# Finding the strain along [110] under uniaxial stress at which TiN (rock salt) reaches a target uniaxial stress

We want the strain along [110] under uniaxial stress at which TiN (rock salt) has a uniaxial stress of −5.04 GPa. A tolerance of 0.50 GPa is allowed. The runs use MEAM in LAMMPS. Only -1, -0.5, +0.5 and +1 % can be used as settings.

The search begins at −0.5 %, where the value is −2.49 GPa.

The current result is too high. We know that more stretching needs more tensile stress. So we move to −1 %. The result there is −5.06 GPa. The result lies within the tolerance, so the search is over.